## A target elastic constant C12 among crystals of space group P3m1

Among 12 crystals of space group P3m1, the aim is to find one whose elastic constant C12 equals 58.4 GPa to within 4.0 GPa. Candidates are calculated one after another with PET-OMAD-S in UPET.

For each candidate, the volume per atom is known from earlier calculations and is given below.

| candidate | volume per atom (Å³) |
|---|---|
| CdHgS2 | 25.0 |
| Ge7C | 19.9 |
| Cd2HgTe3 | 34.4 |
| In3SbAsP | 29.2 |
| ScAl2GaN4 | 11.6 |
| HfNb2CN2 | 11.0 |
| HfTi5CN5 | 9.8 |
| Zn2Cd4Se3S3 | 24.5 |
| AlB2AsP2 | 15.0 |
| ZnHgSeS | 23.7 |
| Cd2HgS3 | 24.9 |
| Zn2BeSeS2 | 18.5 |

Among crystals of space group P3m1, a larger volume per atom mostly goes with a smaller value of elastic constant C12, according to earlier results. The search makes use of this.

The first candidate is Zn2Cd4Se3S3, with an elastic constant C12 of 46.3 GPa.

Because the result is too low, ZnHgSeS is calculated next. Its volume per atom of 23.7 Å³ is smaller, and it yields 43.9 GPa.

The result for ZnHgSeS moved away from the target, against the rule of thumb, so the volume per atom does not account for everything. The search continues. To raise the value, the next candidate is Zn2BeSeS2, with a smaller volume per atom of 18.5 Å³. Its result is 50.2 GPa.

A straight line through the last two results places the target at a volume per atom of about 11.7 Å³. Of the remaining candidates, ScAl2GaN4 comes closest with 11.6 Å³, and it gives 121.6 GPa.

This result is too high, so the next candidate has a larger volume per atom: AlB2AsP2, with 15.0 Å³. It gives 58.2 GPa.

This crystal matches the target 58.4 GPa, so the search stops here after five runs.